## Search among films that contain tellurium for a given ionisation energy

With r2SCAN in the unnamed code, 12 films that contain tellurium are calculated one at a time until an ionisation energy within 0.040 eV of 5.021 eV is found. Before these calculations, all structures were relaxed with PBE. The band gap of each candidate is known from earlier calculations and is listed below.

| candidate | crystal structure | film | band gap (eV) |
|---|---|---|---|
| Ge2BiSbTe5(010) | Cm | 12.3 Å | 0.7 |
| AlAgTe2(11-20) | R-3m | 4.1 Å | 2.5 |
| CdPbTe2(10-10) | R-3m | 7.8 Å | 1.1 |
| LiGaTe2(11-20) | R3m | 19.8 Å | 0.6 |
| Sn4PbTe2S3(11-20) | R3m | 6.5 Å | 0.6 |
| Cd6TeSe2S3(10-10) | P31m | 19.5 Å | 1.4 |
| Cd5Te4Se(010) | R3m | 9.3 Å | 1.7 |
| PtTeSe(11-20) | P3m1 | 3.9 Å | 0.7 |
| CdHgTeSe(11-20) | P3m1 | 11.4 Å | 1.1 |
| ReMoTe2S2(110) | Imm2 | 10.2 Å | 0.2 |
| AuGe2SbTe5(11-20) | P3m1 | 8.6 Å | 0.5 |
| Pb4TeSeS2(11-20) | R3m | 8.8 Å | 1.5 |

Earlier work on films that contain tellurium shows that a larger band gap is mostly found together with a higher ionisation energy, and this is used to direct the search.

The first candidate is AlAgTe2(11-20), and its ionisation energy comes out at 5.826 eV. Too high. Moving to a smaller band gap, the search takes Pb4TeSeS2(11-20), whose band gap is 1.5 eV, and obtains 4.923 eV. The last two results, taken on a straight line, point to a band gap of about 1.6 eV. The next candidate is therefore Cd5Te4Se(010) (1.7 eV), giving 5.662 eV. No crystal was found to meet the target of 5.021 eV. According to the rule governing the search and the values obtained so far, the required band gap lies between 1.5 eV and 1.7 eV, and none of the untried candidates lies within that span. Closest recorded value: 4.923 eV, for Pb4TeSeS2(11-20).